There are 9 films with (001) faces to choose from, and the goal is an ionisation energy of 4.84 eV within 0.10 eV. Candidates are calculated in turn with HSE06 in VASP 6.6.1. The crystal structures were relaxed with PBE beforehand, and these calculations use those geometries. The table lists the band gap for each candidate, as obtained in earlier calculations.

| candidate | crystal structure | film | band gap (eV) |
|---|---|---|---|
| LiCl(001) | rock salt | 7.7 Å | 6.938 |
| Ge(001) | diamond | 18.7 Å, H-capped | 1.166 |
| Si2Sn3O10(001) | – | 8 Å, Si at the surface | 1.903 |
| SrO(001) | rock salt | 13.0 Å | 3.417 |
| CsCl(001) | rock salt | 14.2 Å | 5.761 |
| MgTi2O5(001) | Cmcm | 10.1 Å | 3.868 |
| Si(001) | diamond | 4.1 Å, H-capped | 3.140 |
| Na2InCuP2(001) | P-4m2 | 7.1 Å | 0.815 |
| MgO(001) | rock salt | 6.4 Å | 4.803 |

Earlier results for films with (001) faces show that those with a larger band gap mostly have a higher ionisation energy. That guides the choice of the next candidate.

For Na2InCuP2(001), the first candidate, the result is 2.52 eV. The result is below the target, so I moved to a crystal with a larger band gap, namely Si(001) at 3.140 eV. It gives 6.22 eV. A straight line through the last two results puts the target at a band gap of about 2.273 eV. Of the remaining candidates, Si2Sn3O10(001) comes closest with 1.903 eV, and it gives 8.99 eV. Si2Sn3O10(001) broke the rule of thumb and moved the result away from the target, so more than the band gap is involved. The search continues. To bring the value down, the next candidate has a smaller band gap: Ge(001) (1.166 eV). The result is 4.80 eV. The value is acceptably close to 4.84 eV, which makes this crystal the answer.